Which of 13 crystals that contain silicon has a volume per atom of 13.59 Å³? A deviation of up to 0.50 Å³ is accepted. The volume per atom is computed with PET-MAD-S 1.6 in UPET 0.3.1, for one crystal after another. The table below gives the known mean atomic mass of each candidate.

<table>
<tr><th>candidate</th><th>structure</th><th>mean atomic mass (u)</th></tr>
<tr><td>Si4Ge3Sn2Pb</td><td>Pm</td><td>77</td></tr>
<tr><td>Ti2Ta2NbVSi12</td><td>C2</td><td>52</td></tr>
<tr><td>Si2Ge3Sn2C</td><td>R3m</td><td>65</td></tr>
<tr><td>Zr3Si5Ge8</td><td>Pmm2</td><td>62</td></tr>
<tr><td>Si10SnC</td><td>Cm</td><td>34</td></tr>
<tr><td>TiVSi4</td><td>Amm2</td><td>35</td></tr>
<tr><td>MgSiSnO5</td><td>Amm2</td><td>31</td></tr>
<tr><td>Si7Sn9</td><td>Pm</td><td>79</td></tr>
<tr><td>InSiPb</td><td>P6_3/mmc</td><td>117</td></tr>
<tr><td>SiGe5</td><td>I-4m2</td><td>65</td></tr>
<tr><td>Si4GeSn3</td><td>Pmm2</td><td>68</td></tr>
<tr><td>AlMoSi</td><td>P3_212</td><td>50</td></tr>
<tr><td>Zr3HfSi8</td><td>Imm2</td><td>56</td></tr>
</table>

For crystals that contain silicon, earlier results show a trend. Where the mean atomic mass is higher, the volume per atom is mostly larger. The choice of candidates follows this trend.

The first candidate is SiGe5. Its volume per atom comes out as 22.40 Å³.

Since the value is too high, the next crystal needs a lower mean atomic mass. MgSiSnO5 has a mean atomic mass of 31 u. Its calculated value is 11.14 Å³.

A linear estimate from the last two results points to a mean atomic mass of about 38 u. The closest remaining candidate is TiVSi4, with 35 u. Its result is 13.35 Å³.

The sought crystal has been found. No further candidates are checked.